Problem: which of 13 crystals that contain niobium has a shear modulus of 38.0 GPa, within 4.0 GPa? The shear modulus is calculated for one candidate at a time with PET-OMat-S in UPET 0.3.1.

For each candidate, the formation energy from earlier calculations is listed here.

```
candidate          formation energy (eV/atom)
Ti2NbMoSi4 (Pmm2)                     -0.3768
Nb2VSi5Ge (I4mm)                      -0.3555
Zr2NbCN2 (Immm)                       -1.3224
RbNbN2 (R-3m)                         -0.5649
NbInBi (Cc)                            0.0506
TiNbMoC2 (R3m)                        -0.5288
TiNbCo4 (R-3m)                        -0.2336
HfNbSiGe (Pmmm)                       -0.3355
Nb7Fe6 (R-3m)                         -0.0848
Nb6PdPt (P4/mmm)                      -0.2008
NbWMo2 (P2/m)                         -0.0574
TaNb2VN4 (R3m)                        -0.9516
Nb3V2N5 (Amm2)                        -1.1165
```

Since earlier results for crystals that contain niobium show that a higher formation energy mostly comes with a lower shear modulus, the formation energy serves as a guide. To start, we take NbWMo2, which gives 96.5 GPa. To bring the value down, NbInBi is calculated (formation energy 0.0506 eV/atom, higher): 38.0 GPa. With this crystal the search ends after two runs.